To find which of 11 films that contain molybdenum has a surface energy within 0.07 J/m² of 2.34 J/m², I calculated the candidates in turn with PBEsol, using VASP 6.6.1.

Here is the mean nearest-neighbour distance for each candidate, taken from earlier calculations:

| candidate | crystal structure | film | mean nearest-neighbour distance (Å) |
|---|---|---|---|
| Ni2MoSi3(11-20) | R3m | 3.7 Å | 2.2627 |
| Ti2MoSi6(001) | C222 | 6.5 Å | 2.5498 |
| WMoN2(11-20) | P-6m2 | 7.1 Å | 2.1025 |
| CoNiMoSi3(11-20) | R3m | 7.5 Å | 2.2919 |
| W5Mo(010) | Cmmm | 6.7 Å | 2.6734 |
| Ni3Mo(100) | Pmmn | 4.2 Å | 2.3956 |
| HfMoAs4(010) | Cm | 8.4 Å | 2.5471 |
| W3Mo2(110) | C2/m | 4.2 Å | 2.4684 |
| NbMo(100) | Cmmm | 12.8 Å | 2.6938 |
| HfMoN2(11-20) | P-6m2 | 5.4 Å | 2.0893 |
| NbMo2(010) | Fmmm | 11.3 Å | 2.6899 |

For films that contain molybdenum, previous results suggest that a larger mean nearest-neighbour distance tends to mean a higher surface energy, and I picked candidates accordingly.

1. I began with HfMoN2(11-20) and found a surface energy of 1.18 J/m².
2. Too low. Next I took W3Mo2(110), whose mean nearest-neighbour distance is larger (2.4684 Å), and got 3.43 J/m².
3. A straight line through the last two results puts the target at a mean nearest-neighbour distance of about 2.2847 Å. Of the crystals left, CoNiMoSi3(11-20) comes nearest (2.2919 Å), and it gave 2.11 J/m².
4. As the last result was too low, the search moved to a larger mean nearest-neighbour distance and took Ni3Mo(100) (2.3956 Å), giving 2.50 J/m².

I've now made four runs in total and found no crystal that fits. Given the rule I followed in choosing candidates, the results point to a mean nearest-neighbour distance somewhere from 2.2919 Å to 2.3956 Å, yet no remaining candidate sits in that interval. Ni3Mo(100) came nearest, with 2.50 J/m².